Finding the biaxial strain in the (0001) plane that gives WMoS4 (P-6m2) a wanted mean nearest-neighbour distance

At which biaxial strain in the (0001) plane does the mean nearest-neighbour distance of WMoS4 (P-6m2) reach 2.3947 Å, within 0.0020 Å? We answer this with LDA calculations in Quantum ESPRESSO 7.5. Keep in mind that runs can be done at -3, -1.5, 0, +1.5 and +3 % and nowhere in between.

At -3 %, the first result is 2.3674 Å. Because stretching a crystal usually moves its atoms apart, a value that is too low points to -1.5 %. That run gives 2.3754 Å. A linear estimate from the last two runs points to about +2.1 %, so we run at +1.5 %, the closest setting, and get 2.3940 Å. That is close enough to 2.3947 Å, so we stop.